### Finding the biaxial strain in the (010) plane that gives Mo2TeSe3 (Pmm2) a chosen density

We seek the biaxial strain in the (010) plane at which Mo2TeSe3 (Pmm2) has a density of 7.26 g/cm³, within 0.01 g/cm³. The calculations use MACE-MPA-0+D3(BJ) in MACE. Only the following settings can be computed: -2.25, -1.5, -0.75 and 0 %.

A run at 0 % comes first. It returns 7.18 g/cm³. The value so far is too low. We know that stretching a crystal usually lowers its density. The next setting is therefore -1.5 %. It gives 7.33 g/cm³.

A linear estimate puts the target at about -0.80 %. The closest setting we can use is -0.75 %. This yields 7.26 g/cm³. The result is close enough to 7.26 g/cm³. No further run is needed.